At which pressure does the lattice parameter c of ZrTiPb2O6 (Amm2) reach 8.0687 Å, within 0.0200 Å? Calculations with PBEsol in VASP can answer this. Runs were possible at a fixed set of settings only. These were 0, 5, 10 and 15 GPa.

We start at 5 GPa. The result is 8.1761 Å. The current value is too high. Here the physics helps, since pressure usually shortens the lattice parameters. The next setting is therefore 10 GPa. It gives 8.0712 Å. That is within the tolerance, and the search ends.